The aim is the pressure at which CdSnO2 (P2_1/m) has a lattice parameter b of 3.52 Å, within 0.01 Å. Runs with r2SCAN in VASP 6.6.1 are used to find it. The available settings are limited to 0, 2, 4 and 8 GPa.

The first run, at 8 GPa, gives 3.33 Å.

It is known that pressure usually shortens the lattice parameters. The value so far being too low, 2 GPa was chosen next and gave 3.46 Å.

By a straight line through the two latest values, the target lies at about −0.8 GPa. At 0 GPa, the nearest setting, the result is 3.52 Å.

This is within the tolerance. The search ends after three runs.

The table below lists all runs described above, in the order in which they were made.

```
pressure (GPa)	b (Å)
8	3.33
2	3.46
0	3.52
```